# Tuning the density of Ni2Pd2SiGe3 (Pm) through the biaxial strain in the (001) plane

Calculations with MACE-MPA-0 in MACE are used to find the biaxial strain in the (001) plane at which the density of Ni2Pd2SiGe3 (Pm) comes to 8.165 g/cm³, within 0.020 g/cm³. The available runs cover -2, -1, 0, +1 and +2 % and nothing in between.

We start at 0 % and obtain 8.194 g/cm³. So far the result is too high, and stretching a crystal usually lowers its density. That points the search toward +1 %, where the value becomes 8.117 g/cm³. No setting reaches the target of 8.165 g/cm³. It lies between the results for the neighbouring settings 0 % and +1 %, but neither is within the tolerance. The closer of the two is 0 %, with 8.194 g/cm³, and a straight line between the two results meets the target at about +0.4 %.